Search over pressure for a target density in YIr2Si2 (I4/mmm)

Our aim was to locate the pressure at which YIr2Si2 (I4/mmm) has a density of 11.04 g/cm³, allowing a deviation of 0.02 g/cm³, and we did this through a series of r2SCAN calculations in the unnamed code. The set of settings we were able to run comprises 0, 3, 6 and 9 GPa and nothing else.

The search opened with a run at 0 GPa, which gave 10.73 g/cm³. The value obtained so far was too low, and since pressure raises the density, the search moved to 6 GPa, which gave 11.05 g/cm³. Since this is within the tolerance, the search was complete.